## Searching crystals that contain germanium for a target band gap

Among 15 crystals that contain germanium, we seek one whose band gap is 1.2 eV within 0.2 eV, calculating candidates one by one with HISS in the unnamed code.

Earlier calculations give the mean nearest-neighbour distance of each candidate, listed in the table below.

```
candidate,structure,mean nearest-neighbour distance (Å)
GeS2,I-42d,2.2073
Ti2V2SiGe,P4mm,2.5290
ZrTiSi3Ge,C2,2.5966
Ti2NiPtGe2,P-4m2,2.4581
ZnGeP2,I-42d,2.3287
SiGeSn2O8,I-4m2,1.7356
ZnGeO3,R3c,1.8776
BaGe2,CdI2 type,2.8311
TiGe,NiAs type,2.6040
ZnGeSbP,I2_12_12_1,2.4365
FeCoRuGe,F-43m,2.5339
CdGeAsP,I2_12_12_1,2.4130
V6GeSn,Pm-3,2.4259
Ca6SiGeO2,P4/mmm,2.5442
Sc2Al4FeGe2,I4/mmm,2.5478
```

Earlier results for crystals that contain germanium show that those with a larger mean nearest-neighbour distance mostly have a smaller band gap, and this guides the choice of candidates. For Sc2Al4FeGe2, the first candidate, the result is 0.0 eV. A value that is too low calls for a smaller mean nearest-neighbour distance, so CdGeAsP, whose mean nearest-neighbour distance is 2.4130 Å, is calculated next, giving 1.6 eV. A linear estimate from the last two results places the target near a mean nearest-neighbour distance of 2.4467 Å. The closest remaining candidate is ZnGeSbP (2.4365 Å), which yields 1.1 eV. With this result the crystal sought is found, and no further candidates are examined.